Candidates are taken from 13 crystals of space group Imm2 and calculated one by one with UPET at the PET-OMAD-S level, until one has a bulk modulus within 4.0 GPa of 63.4 GPa.

The mean nearest-neighbour distance of each candidate is known from earlier calculations:

| candidate | mean nearest-neighbour distance (Å) |
|---|---|
| Ga2InP3 | 2.38 |
| GaIn2As2N | 2.25 |
| Cu4Au3 | 2.58 |
| Ti2SiC | 2.12 |
| Si4Ge4SnC | 2.30 |
| GaIn2Sb3 | 2.71 |
| In3BiTe4Se2 | 2.98 |
| AlGa4As5 | 2.45 |
| Si7C3 | 1.90 |
| TaNbSbAs | 2.65 |
| ScAlInAs3 | 2.55 |
| Ga2InSb3 | 2.67 |
| Ga2InAs3 | 2.48 |

In earlier results for crystals of space group Imm2, mean nearest-neighbour distance and bulk modulus mostly move in opposite directions: a larger mean nearest-neighbour distance means a lower bulk modulus. This informs which candidate is tried.

For GaIn2As2N, the first candidate, the calculation gives 73.4 GPa. Since the value is above the target, Si4Ge4SnC is chosen for its larger mean nearest-neighbour distance (2.30 Å). Result: 84.5 GPa. For Si4Ge4SnC, the deviation from the target increased despite the trend in mean nearest-neighbour distance. The rule of thumb does not hold in every case. Since the value is above the target, AlGa4As5 is chosen for its larger mean nearest-neighbour distance (2.45 Å). Result: 64.3 GPa. The result matches 63.4 GPa, so this crystal is the one sought. The search ends after three runs.